12 crystals of space group Cm that contain germanium are candidates. Goal: minimum optical phonon frequency 65 cm⁻¹ within 3 cm⁻¹. The minimum optical phonon frequency of each is computed in turn with PET-OMat-S in UPET.

Bulk modulus from earlier calculations, by candidate:

| candidate | bulk modulus (GPa) |
|---|---|
| TiTaSiGe | 142 |
| Ta2MoSi5Ge | 177 |
| Si2Ge3Sn5 | 46 |
| Ti2MoSi5Ge | 141 |
| NbW2Si5Ge | 191 |
| SiGeSn2 | 49 |
| GeSn6C | 42 |
| SiGe | 72 |
| Si5Ge7 | 70 |
| Si7Ge4Sn | 72 |
| Si9Ge | 84 |
| GePb6C5 | 69 |

Guide for the choice: in earlier results on crystals of space group Cm that contain germanium, those with a higher bulk modulus mostly had a higher minimum optical phonon frequency.

GePb6C5 is calculated first: 41 cm⁻¹.

The value is too low. Si9Ge, with a higher bulk modulus of 84 GPa, comes next and gives 106 cm⁻¹.

Above target. Si5Ge7, whose bulk modulus is lower at 70 GPa, gives 66 cm⁻¹.

This crystal satisfies the search for 65 cm⁻¹. Total: three runs.